For ScAlN2 (P4/mmm), the biaxial strain in the (100) plane is varied until the maximum zone-centre phonon frequency without LO shift equals 650.2 cm⁻¹ within 5.0 cm⁻¹. Each run is a PBE calculation in Quantum ESPRESSO 7.5. The accessible settings are limited to -1.5, 0, +1.5 and +3 %.

The search starts at 0 %, which gives 615.0 cm⁻¹.

With the value too low and no direction yet known, the next setting is -1.5 %. Result: 649.2 cm⁻¹.

This satisfies the tolerance, so no further runs are needed. Total: two runs.